### Which of the crystals of space group Pm has the band gap I want?

Among 10 crystals of space group Pm, I looked for a band gap of 1.717 eV to within 0.070 eV, calculating one candidate at a time with PBEsol in GPAW. I used crystal structures that had already been relaxed with LDA. Each candidate's mean atomic mass was available before the search:

```
candidate,mean atomic mass (u)
RbKH4N2,19.6
Ta2NbVO10,47.6
TaSbO5,54.7
TaVS5,56.0
Zr2TiWSi4,65.8
Zr2HfWSi4,82.1
MgZn2CdO4,41.4
YAlGa2N4,38.9
HfTi3Si4,54.3
Ta2VSbO10,49.6
```

Among crystals of space group Pm, earlier results suggest that a higher mean atomic mass mostly goes with a smaller band gap. That gave me a way to choose. I began with Zr2TiWSi4 and got 0.000 eV. Falling short of the target, I turned to a crystal with a lower mean atomic mass, YAlGa2N4 at 38.9 u. It gives 1.700 eV. That meets the target of 1.717 eV, so this crystal is the one.